# Matching a set maximum zone-centre phonon frequency without LO shift among crystals of space group R3m

Which of 11 crystals of space group R3m has a maximum zone-centre phonon frequency without LO shift of 440 cm⁻¹, within 6 cm⁻¹? The maximum zone-centre phonon frequency without LO shift is calculated with r2SCAN in VASP, one candidate at a time. Already available for all candidates is the mean atomic mass:

```
candidate  mean atomic mass (u)
GaInAs2                   83.60
InCdSbS                   95.26
In2SbAs                  106.58
InCdPS                    72.57
GaInSb2                  107.02
Mg2TeSe                   63.80
Cs4CdAsP                 107.14
Cd2SeS                    83.96
GaAlP2                    39.66
Ga2AsP                    61.34
GaInP2                    61.62
```

Guide for crystals of space group R3m, from earlier results: a higher mean atomic mass mostly comes with a lower maximum zone-centre phonon frequency without LO shift. Calculated first, GaInSb2 has a maximum zone-centre phonon frequency without LO shift of 208 cm⁻¹. To bring the value up, GaAlP2 follows, whose mean atomic mass of 39.66 u is lower. Result: 443 cm⁻¹. This crystal is the one looked for, found after two runs.